Among 9 crystals of space group F-43m that contain tin, we searched for one with a maximum zone-centre phonon frequency without LO shift of 129.5 cm⁻¹ to within 30.0 cm⁻¹. Each candidate was calculated in turn with SevenNet-l3i5 as implemented in SevenNet 0.13.0. Each candidate is listed below with its known mean atomic mass.

```
candidate  mean atomic mass (u)
Fe2RuSn                    82.9
Cd4SiSnO8                  51.7
MgZrRuSn                   83.8
BaNiWSnO6                  59.5
CuAuPtSn                  143.6
Cu4SiSnO8                  37.8
InCuPtSn                  123.0
SnSiO4                     35.1
Al4CdSnO8                  33.4
```

In earlier results for crystals of space group F-43m that contain tin, crystals whose mean atomic mass is higher mostly have a lower maximum zone-centre phonon frequency without LO shift. We rely on this trend when selecting candidates.

The first candidate was Al4CdSnO8, with a maximum zone-centre phonon frequency without LO shift of 714.1 cm⁻¹. To lower the result, the next candidate needed a higher mean atomic mass. MgZrRuSn, with 83.8 u, gave 190.9 cm⁻¹. The value was too high. The next candidate, InCuPtSn, has a higher mean atomic mass of 123.0 u, and it gave 128.4 cm⁻¹. It is therefore the crystal that was looked for. The search required three runs.